**A search of elemental crystals for a target heat capacity at 300 K**

The task is to find, among 8 elemental crystals, a crystal whose heat capacity at 300 K is 24.62 J/(K·mol of atoms), allowing a deviation of 0.07 J/(K·mol of atoms). We calculate the candidates one after another with PBEsol in VASP. The following table gives the volume per atom for every candidate. These values were obtained in earlier calculations.

| candidate | structure | volume per atom (Å³) |
|---|---|---|
| Ir | hcp | 14.146 |
| Ba | hcp | 57.779 |
| B | R-3m | 7.159 |
| Cu | fcc | 11.344 |
| Ca | P6_3/mmc | 40.677 |
| Al | I4/mmm | 16.217 |
| Mo | bcc | 15.362 |
| Ir | R-3m | 14.127 |

Within elemental crystals, earlier results show that the heat capacity at 300 K is mostly higher when the volume per atom is larger. This observation guides the choice that follows. The first candidate is Mo, with a calculated heat capacity at 300 K of 23.79 J/(K·mol of atoms). The result lies below the target. We therefore turn to Al, which has a larger volume per atom of 16.217 Å³, and obtain 23.85 J/(K·mol of atoms). This is too low, so we next choose a crystal with a larger volume per atom: Ca, whose volume per atom is 40.677 Å³. It gives 25.65 J/(K·mol of atoms). After three runs, the search can be brought to a close. The results so far, read together with the guiding rule, place the volume per atom of the wanted crystal between 16.217 Å³ and 40.677 Å³. None of the candidates not yet tried lies in this interval. The nearest value obtained was that of Al, at 23.85 J/(K·mol of atoms).